Calculations with PBEsol in VASP 6.6.1 locate the biaxial strain in the (001) plane at which the mean nearest-neighbour distance of ZnCu2O4 (I4_1/a) comes to 1.892 Å, accepting a deviation of 0.002 Å. We compute this quantity only at -2.4, -1.2, 0, +1.2 and +2.4 %.

At 0 %, the calculation yields 1.871 Å. The value so far is too low. Since stretching a crystal usually moves its atoms apart, the next run uses +1.2 %, which gives 1.880 Å.

A linear estimate from the last two runs puts the target near +2.8 %, so we run at +2.4 %, the closest available setting, and obtain 1.891 Å. This run satisfies the tolerance and completes the search.

The following table collects every run in the order we carried it out.

| strain (%) | mean nearest-neighbour distance (Å) |
|---|---|
| 0 | 1.871 |
| 1.2 | 1.880 |
| 2.4 | 1.891 |